Finding, among films that contain gallium, a crystal that meets a required surface energy

This section follows a search among 13 films that contain gallium for a surface energy of 0.565 J/m², within 0.040 J/m², in which the candidates are calculated one at a time with PBEsol in VASP 6.6.1.

Earlier calculations provide the mean nearest-neighbour distance for every candidate, as collected below.

| candidate | crystal structure | film | mean nearest-neighbour distance (Å) |
|---|---|---|---|
| Ga3AsN2(100) | Imm2 | 5.1 Å | 1.99 |
| GaAlSb2(010) | Pmc2_1 | 15.0 Å | 2.64 |
| LiGaO2(001) | I4_1/amd | 10.7 Å | 1.97 |
| ScAl2Ga3N6(10-10) | P31m | 14.5 Å | 1.89 |
| Ga2PN(11-20) | R3m | 5.3 Å | 2.01 |
| GaIn2As2P(11-20) | P3m1 | 8.3 Å | 2.49 |
| GaIn2Sb2As(11-20) | P3m1 | 8.8 Å | 2.64 |
| GaInN2(010) | Pmc2_1 | 17.5 Å | 1.99 |
| Ga2InP3(100) | I-4m2 | 3.9 Å | 2.32 |
| AlGa2SbP2(11-20) | P3m1 | 8.0 Å | 2.39 |
| GaAgTeSe(11-20) | P3m1 | 5.8 Å | 2.51 |
| Al2GaAs2P(100) | Imm2 | 5.9 Å | 2.40 |
| Al3Ga2AsP4(010) | Cm | 3.9 Å | 2.30 |

Earlier results for films that contain gallium show that those with a larger mean nearest-neighbour distance mostly have a lower surface energy. This guides the choice among the candidates.

The first candidate is Ga3AsN2(100), whose surface energy comes out as 1.025 J/m².

As the last result is too high, we move to Al3Ga2AsP4(010), whose mean nearest-neighbour distance is larger at 2.30 Å, and obtain 0.730 J/m².

The last two results, read as a straight line, place the target at a mean nearest-neighbour distance of about 2.47 Å. This points to GaIn2As2P(11-20), the nearest of the remaining candidates at 2.49 Å, which gives 0.588 J/m².

This meets the target 0.565 J/m² within the tolerance, and the search among the crystals concludes after three runs.